The task is to find the thickness of a film with (11-20) faces at which Mg2Zn2SeS3 (P3m1) has a band gap of 3.02 eV, to within 0.03 eV, using calculations with r2SCAN in VASP 6.6.1. For this task, the runs have been set up at 3.9, 5.9, 7.9 and 9.9 Å and at no other settings.

The first calculation, at 7.9 Å, yields 3.17 eV.

The value lies above the target. Since one run does not show the direction, we try 9.9 Å next, which gives 3.03 eV. This result is within the tolerance, which completes the search.